### Crystals of three elements: which one has the wanted band gap

The question is which of 10 crystals of three elements has a band gap of 1.2 eV, within 0.2 eV. The band gap is calculated with GLLB-SC in GPAW, one candidate at a time. Geometries were taken from an r2SCAN+D3(BJ) relaxation done beforehand. Each candidate has a known mean atomic mass. These values are listed here.

```
candidate          mean atomic mass (u)
SiGe3S8 (I-42m)                      42
HfPtS4 (C2/m)                        84
Al2SeS (P3m1)                        41
GaInSe2 (R3m)                        86
InPS4 (I222)                         46
ZrHf4S10 (C2/m)                      75
ZrHfCl8 (P2)                         55
MoSeS (P3m1)                         69
ZrHfCl8 (P-1)                        55
Sb4Se3S3 (Pmn2_1)                    82
```

For crystals of three elements, earlier data link mean atomic mass and band gap in opposite directions. A higher mean atomic mass mostly comes with a smaller band gap. The search follows this link. The first crystal tried is Al2SeS, with a band gap of 2.4 eV. The last result is too high. A higher mean atomic mass should help, so ZrHfCl8 (P-1) (55 u) is calculated. It gives 6.0 eV. The result for ZrHfCl8 (P-1) moved away from the target, against the rule of thumb. So the mean atomic mass is not all that counts. The search goes on. To bring the value down, we need a higher mean atomic mass. GaInSe2 has 86 u and gives 1.1 eV. This matches the target of 1.2 eV within the tolerance. The search ends with this crystal.